The pressure is sought at which CaMg2Sb2 (P-3m1) has a band gap of 0.59 eV (tolerance 0.01 eV). Runs are done with PBEsol in GPAW 26.7.0. Calculations are restricted to the settings 0, 1, 2 and 3 GPa.

The first run, at 0 GPa, gives 0.71 eV. With 1 GPa, the next run gives 0.67 eV. This follows from the first run, which used the outermost setting and returned a value that was too high, so only one side of the range was left to search.

A straight line through the two latest points meets the target near 3.0 GPa, so 3 GPa is chosen. Result: 0.59 eV. The search ends here, since the result is close enough to the target. Total: three runs.